## LiPrTl2 (R-3m): mean nearest-neighbour distance as a function of biaxial strain in the (10-10) plane

Which biaxial strain in the (10-10) plane gives LiPrTl2 (R-3m) a mean nearest-neighbour distance of 3.145 Å? The tolerance is 0.007 Å. Runs with PBE in VASP 6.6.1 settle this. Runs are available only at the following settings: -3.6, -2.4, -1.2 and 0 %.

Run one is at 0 %. It gives 3.241 Å.

The value so far is too high. It is known that stretching a crystal usually moves its atoms apart. The next setting is chosen on the side this points to. That setting is -2.4 %. It gives 3.147 Å.

This value counts as a match for the target of 3.145 Å. The search ends here.